The question is at which share of Sb replaced by As the Debye temperature of InSb (zinc blende) reaches 191.2 K, within 3.0 K. I answer it with PET-OMat-S calculations in UPET 0.3.1. The set of settings I can compute is fixed to 0, 25, 50, 75 and 100 %, and no other setting can be checked.

At 50 %, the first calculation yields 205.0 K. With the value above the target and only one run done, I probe at 0 %. The result is 174.3 K. The linear estimate from the last two runs is about 28 %. The closest setting is 25 %. It gives 189.1 K. This is close enough to 191.2 K, so no further run is needed.